Among 11 crystals of space group C2/m, one with a mean nearest-neighbour distance of 2.3172 Å, within 0.0100 Å, is sought. Calculations use WC in SIESTA, for one candidate at a time.

The known mean atomic mass of the candidates is as follows.

```
candidate  mean atomic mass (u)
Ba2YTaO6                     64
Mg3CdF8                      28
Y2AlN3                       41
NaSc2AuO4                    47
Mg2TiGeO6                    27
ZrHfC2                       73
Mg3ZnF8                      24
AgNbO3                       50
Ge3SnSe4                     82
Mg2GeSnO6                    34
Mg3HgF8                      35
```

Earlier results for crystals of space group C2/m show that those with a higher mean atomic mass mostly have a larger mean nearest-neighbour distance. This guides the choice of candidate. The first candidate is Ba2YTaO6. Its mean nearest-neighbour distance comes out at 2.1729 Å. Too low. The next candidate should have a higher mean atomic mass. ZrHfC2, at 73 u, gives 2.3191 Å. This crystal meets the target of 2.3172 Å. No more candidates need testing.